Runs with SevenNet-0 in SevenNet are used to find the share of In replaced by Al at which In6TeSe3S2 (single layer) has a mean nearest-neighbour distance of 2.5138 Å, to within 0.0200 Å. Calculations are available only at the following settings: 0, 16.7, 66.7, 83.3 and 100 %.

At 0 %, the first run yields 2.6514 Å. The search proceeds to 66.7 % and obtains 2.4514 Å. This follows from the first run, made at the edge of the range, having returned too high a value, which left only one side to explore. With the target bracketed by 0 % and 66.7 %, the next setting is 16.7 %, which lies between them. The value there is 2.5656 Å. The target of 2.5138 Å is bracketed by the neighbouring settings 16.7 % and 66.7 %, but neither result lies within the tolerance. The closest is 16.7 %, which gives 2.5656 Å. A linear interpolation between the two results suggests that the target would be reached at around 39 %. No setting is therefore selected.